To identify which of 11 crystals of space group Cmcm has a product of resistivity and mean free path of 35.48 ×10⁻¹⁶ Ω m², within 1.00 ×10⁻¹⁶ Ω m², candidates are calculated singly with PBE in VASP 6.6.1.

Earlier calculations give the following values of volume per atom for the candidates.

| candidate | volume per atom (Å³) |
|---|---|
| SrPd | 27.83 |
| CaGe | 25.13 |
| SrSi | 27.77 |
| FeB | 8.02 |
| NiB | 8.09 |
| CaSi | 23.81 |
| HfSi2 | 16.39 |
| Ru2Re | 14.12 |
| Li | 20.13 |
| TiSi2 | 14.34 |
| ScGe | 19.34 |

The choice of candidates follows a trend seen in earlier results for crystals of space group Cmcm, where a larger volume per atom mostly goes with a larger product of resistivity and mean free path.

For Ru2Re, the first candidate, the product of resistivity and mean free path comes out as 6.81 ×10⁻¹⁶ Ω m². Since the value falls short of the target, a crystal with a larger volume per atom is chosen next. This is SrPd, at 27.83 Å³, which gives 48.51 ×10⁻¹⁶ Ω m². Drawing a straight line through the two latest results gives a volume per atom of roughly 23.55 Å³. Among the candidates left, CaSi (23.81 Å³) is closest and gives 25.44 ×10⁻¹⁶ Ω m². A straight line through the last two results puts the target at a volume per atom of about 25.56 Å³. Of the remaining candidates, CaGe comes nearest (25.13 Å³) and gives 26.69 ×10⁻¹⁶ Ω m². The result is too low. The next candidate, SrSi, has a larger volume per atom (27.77 Å³) and gives 35.89 ×10⁻¹⁶ Ω m². This matches the target within the tolerance, so this crystal is the one sought.